Which of the crystals that contain aluminium meets a target formation energy

The task is to find which of 11 crystals that contain aluminium has a formation energy of 0.184 eV/atom, to within 0.030 eV/atom. Calculations with PBE in VASP 6.6.1 give the formation energy of one candidate at a time.

For each candidate, earlier calculations already provide the mean nearest-neighbour distance. The following table summarises these values.

```json
[
  {"candidate": "AlGa2As3", "structure": "P6_3mc", "mean nearest-neighbour distance (Å)": 2.484},
  {"candidate": "Al2InAsP2", "structure": "Cm", "mean nearest-neighbour distance (Å)": 2.435},
  {"candidate": "AlAgSeO", "structure": "R3m", "mean nearest-neighbour distance (Å)": 2.331},
  {"candidate": "Al5InWO12", "structure": "P1", "mean nearest-neighbour distance (Å)": 1.895},
  {"candidate": "Al4NiPtIrRu", "structure": "Pmmm", "mean nearest-neighbour distance (Å)": 2.559},
  {"candidate": "Al2GaIn3As3P3", "structure": "P31m", "mean nearest-neighbour distance (Å)": 2.502},
  {"candidate": "Al2GaCo2Pt", "structure": "Cmmm", "mean nearest-neighbour distance (Å)": 2.508},
  {"candidate": "Al3Ga3Sb3As2P", "structure": "P31c", "mean nearest-neighbour distance (Å)": 2.502},
  {"candidate": "MgAl2In2CdS8", "structure": "Imm2", "mean nearest-neighbour distance (Å)": 2.485},
  {"candidate": "AlTlBi2", "structure": "P4/mmm", "mean nearest-neighbour distance (Å)": 3.431},
  {"candidate": "Al5In3As4P4", "structure": "P1", "mean nearest-neighbour distance (Å)": 2.454}
]
```

Earlier results for crystals that contain aluminium show that those with a larger mean nearest-neighbour distance mostly have a higher formation energy, and this guides the choice of the next candidate.

First in line is Al4NiPtIrRu, with a calculated formation energy of -0.833 eV/atom. The value lies below the target, and AlTlBi2, with a larger mean nearest-neighbour distance of 3.431 Å, comes next. The calculation yields 0.192 eV/atom. This matches the target of 0.184 eV/atom, and the search stops after two runs.